# Adjusting pressure to set the mean nearest-neighbour distance of AlCuO2 (P6_3/mmc)

Calculations with rigid-ion Morse in LAMMPS 22 Jul 2025 were used to find the pressure that brings the mean nearest-neighbour distance of AlCuO2 (P6_3/mmc) to 1.8363 Å within 0.0020 Å. Within this data set, the setting takes the values 0, 5, 10 and 15 GPa only.

The search starts at 0 GPa, with a result of 1.8588 Å. It is known that pressure usually brings the atoms closer together. As the value so far is too high, the next run used 10 GPa and yielded 1.8351 Å.

The deviation from the target of 1.8363 Å is within the tolerance, and the search ends after two runs. Exactly 1.8363 Å is expected at about 9.49 GPa, as interpolated between the runs.